Calculations with PBEsol in VASP 6.6.1 seek the pressure at which the density of Pb2CBr2O3 (P4/mbm) equals 7.425 g/cm³, within 0.040 g/cm³. The possible settings are 0, 2.5, 5 and 7.5 GPa. Values between them were not calculated.

A first calculation at 0 GPa yields 6.790 g/cm³. The result so far was too low. Since pressure raises the density, the next run used 5 GPa. It gave 7.406 g/cm³. This is close enough to the target. The search took two runs in all.